The task is to find, among 16 crystals of space group Pmmm, a crystal whose Debye temperature is 918 K within 30 K. The calculations use PBEsol in VASP. They are done one candidate at a time.

Previous calculations already give one property for each candidate. That property is the volume per atom. The table shows it.

```
candidate  volume per atom (Å³)
AlNiCuIr                   12.3
YScInN3                    12.7
TiCu2Mo                    13.4
MgTiB4                      8.8
YScB4                      10.9
AlCuRh                     15.7
Y3ScIn2N6                  13.3
Ge4TeSe2S                  22.0
ZnAgPt2                    14.9
Ti2SiSnO8                  10.3
TiSiO4                      9.2
FeCo2Pt                    11.9
Sc2AlGaN4                  10.2
Ag3Pt                      16.1
Ru3W                       14.0
Ta2CoNi                    13.7
```

The trend holds within crystals of space group Pmmm. Earlier results link a larger volume per atom to a lower Debye temperature in most cases. So the volume per atom guides the choice.

We start with ZnAgPt2. The result is 244 K. We are below the target. We pick a crystal with a smaller volume per atom. That is MgTiB4, with 8.8 Å³, and it gives 1153 K. Drawing a straight line through the last two results gives about 10.4 Å³ for the volume per atom. Of those left, Ti2SiSnO8 (10.3 Å³) is nearest: 721 K. Linear estimate from the last two results: volume per atom about 9.6 Å³. Closest remaining candidate TiSiO4 (9.2 Å³) gives 906 K. This is the crystal we were looking for. Its result matches the target, 918 K.